The task: find, among 11 crystals that contain nickel, one with a mean nearest-neighbour distance of 2.7721 Å, to within 0.0090 Å. Each candidate is calculated separately with MACE-MPA-0 in MACE. We already have the mean atomic mass for all candidates. They are listed here.

```
candidate     structure  mean atomic mass (u)
Fe2Ni2PdPt         P2/m                 88.43
CoNi2Ru            Cmmm                 69.35
NiRuSi2            P2_1                 53.98
La2HfNiO6        P4/mmm                 61.10
Hf2NiRu          P4/mmm                129.19
Ti3Ni5             Amm2                 54.63
Nb3Co3Ni5            Cm                 68.09
Fe3Ni2Ir4Si3      P-3m1                 94.84
AlCoNiCu          F-43m                 52.04
Ni2Rh3             C2/m                 85.22
Fe2NiRu          P4/mmm                 67.86
```

Earlier results for crystals that contain nickel give a useful rule. A higher mean atomic mass mostly comes with a larger mean nearest-neighbour distance. So the mean atomic mass guides the choice.

1. First candidate: Fe2Ni2PdPt. Result: 2.5317 Å.
2. This is too low. So the next crystal should have a higher mean atomic mass. We take Hf2NiRu, with mean atomic mass 129.19 u. It gives 2.7778 Å.

The result is within the tolerance of the target. We have found the crystal.